Matching a target change in volume per atom within lanthanum-doped crystals

Goal: among 13 lanthanum-doped crystals, one with a change in volume per atom of 5.2 %, within 0.3 %. Candidates run one by one with PBEsol in GPAW. Distance to the site's neighbours for each candidate, from earlier calculations:

```
candidate	crystal structure	defect	mean distance to neighbours (Å)
Ba2CaWS6	I4/m	La-doped, cell of 30 atoms	3.14
In	bcc	La-doped, cell of 32 atoms	3.35
BaF2	fluorite	La-doped, cell of 24 atoms	2.43
SrB4S7	Pmn2_1	La-doped, cell of 48 atoms	3.19
Sr2Ca2SiGe	Pmn2_1	La-doped, cell of 24 atoms	3.03
BaPtSi3	I4mm	La-doped, cell of 25 atoms	3.31
Ba	bcc	La-doped, cell of 32 atoms	4.09
BaSrSi4	P2/m	La-doped, cell of 24 atoms	3.14
Ba3CdF8	Pm	La-doped, cell of 24 atoms	2.51
TiPtGe	half-Heusler	La-doped, cell of 24 atoms	2.75
BaFe2As2	I4/mmm	La-doped, cell of 25 atoms	3.60
HfO2	P2_1/c	La-doped, cell of 24 atoms	2.37
SrH2	Pnma	La-doped, cell of 24 atoms	2.46
```

Among lanthanum-doped crystals, a larger distance to the site's neighbours has mostly gone with a smaller change in volume per atom in earlier results. The choice follows this.

La-doped SrH2 first: −0.7 %. That is too low, so the next candidate has a smaller distance to the site's neighbours: La-doped HfO2, with 2.37 Å. It gives 5.0 %. This crystal lies within tolerance of the target, and the search is complete.